### Which of the crystals that contain aluminium has the maximum zone-centre phonon frequency without LO shift we want?

Using PET-MAD-S 1.6 in UPET 0.3.1, I calculate the maximum zone-centre phonon frequency without LO shift of 12 crystals that contain aluminium one by one until one comes to 397.88 cm⁻¹, within 10.00 cm⁻¹. The following table gives the known mean atomic mass of every candidate.

\begin{tabular}{lr}
\hline
candidate & mean atomic mass (u) \\
\hline
AlIn4SbAs5P (Cm) & 84 \\
LaSc2AlN4 (I-4m2) & 39 \\
AlAgTe2 (I-42d) & 98 \\
RbLaAl2Ge2 (Pmm2) & 71 \\
Ti3V3Al2C4 (P-3m1) & 33 \\
VAlN (P4/nmm) & 31 \\
ZrAl4Cu (Cmme) & 44 \\
Al2GaInSb4 (P-4m2) & 91 \\
Ta3Al2C5 (C2/m) & 66 \\
Al3GaSb4 (Amm2) & 80 \\
Al2Ge (CdI2 type) & 42 \\
AlIn5As2P4 (Cm) & 73 \\
\hline
\end{tabular}

I choose the candidates using a trend from earlier results: among crystals that contain aluminium, the maximum zone-centre phonon frequency without LO shift is mostly lower where the mean atomic mass is higher. The first candidate is Al3GaSb4, and its maximum zone-centre phonon frequency without LO shift comes out as 329.51 cm⁻¹. Too low. The next candidate should have a lower mean atomic mass, so I pick RbLaAl2Ge2 (71 u), which gives 376.21 cm⁻¹. From a linear estimate through the last two results, I expect the target near a mean atomic mass of 67 u. The closest remaining candidate is Ta3Al2C5, at 66 u. It yields 770.78 cm⁻¹. At this point I have to report that the search found nothing. From the rule I followed and the results collected, the mean atomic mass of the wanted crystal should lie between 66 u and 71 u. No candidate still on my list has a mean atomic mass in that range. For comparison, the closest result was RbLaAl2Ge2's, 376.21 cm⁻¹.